**Screening crystals of four elements for a target volume per atom**

The question was which of 11 crystals of four elements had a volume per atom of 16.066 Å³, within 0.500 Å³. I calculated the volume per atom for one candidate at a time with PBE in VASP. Each candidate's mean atomic mass was known in advance and is given here.

\begin{tabular}{lrr}
\hline
candidate & structure & mean atomic mass (u) \\
\hline
Li2MgSiGe2 & R3m & 35 \\
Zr2HfSiO8 & P-4m2 & 43 \\
Ni3Cu2AgBi2 & Pmm2 & 104 \\
HfTiW2O8 & Cmm2 & 60 \\
La2ScAlO6 & Fm-3m & 45 \\
InBBiP & Pmm2 & 91 \\
LiHfFeO4 & I-4m2 & 44 \\
MgSnSeS & Pmm2 & 64 \\
Cs2ScAuI6 & P4/mmm & 127 \\
YSc2AlN4 & R3m & 33 \\
Zr4Mo2CN & P-3m1 & 73 \\
\hline
\end{tabular}

For crystals of four elements, a higher mean atomic mass had mostly gone with a larger volume per atom in earlier results. I chose candidates with that in mind.

First I calculated Zr2HfSiO8. Its volume per atom was 10.960 Å³.

That was too low, so I took a crystal with a higher mean atomic mass next: HfTiW2O8, with a mean atomic mass of 60 u. It gave 11.658 Å³.

Since the value was too low, I went for Zr4Mo2CN, with a higher mean atomic mass of 73 u. It came out at 16.265 Å³.

That was within the tolerance of the target, so this crystal was the one I was looking for.